The biaxial strain in the (001) plane is to be found at which Nb2MoO8 (Cmm2) has a density of 4.372 g/cm³, within 0.010 g/cm³. Calculations are done with PET-OMAD-S in UPET 0.3.1. Only the settings 0, +1, +2 and +3 % can be used for runs.

The first run is made at 0 %. Result: 4.431 g/cm³. The value so far is too high. Since stretching a crystal usually lowers its density, +1 % was run next. It gave 4.371 g/cm³. With this, the target of 4.372 g/cm³ is matched within the tolerance. The search ends here.